**Finding the pressure at which AlAgO2 (R3m) attains a chosen band gap**

The aim here is to find at which pressure the band gap of AlAgO2 (R3m) comes to 1.128 eV, within 0.004 eV. I answer this with PBE calculations in Quantum ESPRESSO 7.5. Calculations can be carried out only at the following settings: 0, 1.5, 3 and 4.5 GPa.

The first run, at 0 GPa, gave 1.048 eV. My first run, at an end of the range of settings, fell short of the target. With every remaining setting on one side of it, I continued with 3 GPa and obtained 1.103 eV. From a linear estimate through the last two points, the target should lie at roughly 4.4 GPa. I chose 4.5 GPa as the nearest available setting, which gave 1.129 eV. This lies within the tolerance around the target of 1.128 eV, so I ended the search after three runs.